Adjusting the mean nearest-neighbour distance of Nb3WO8 (Cmmm) by varying the biaxial strain in the (010) plane

At which biaxial strain in the (010) plane does the mean nearest-neighbour distance of Nb3WO8 (Cmmm) reach 2.0072 Å, within 0.0020 Å? This is answered by calculations with PBEsol in Quantum ESPRESSO. The possible settings for a run are limited to -2, -1, 0, +1 and +2 %, so the answer has to be found among these values.

Run 1 is made at +2 %. It gives 2.0181 Å. The value so far is too high. Since stretching a crystal usually moves its atoms apart, the next run moves to 0 %, which gives 1.9984 Å.

Assuming a straight-line dependence through the last two runs, the target would be met at about +0.9 %. At +1 %, the nearest available setting, the result is 2.0081 Å. This value satisfies the tolerance, so the protocol stops at this point.

All runs of this procedure are summarised in the following table, in chronological order.

```
strain (%)  mean nearest-neighbour distance (Å)
2                                        2.0181
0                                        1.9984
1                                        2.0081
```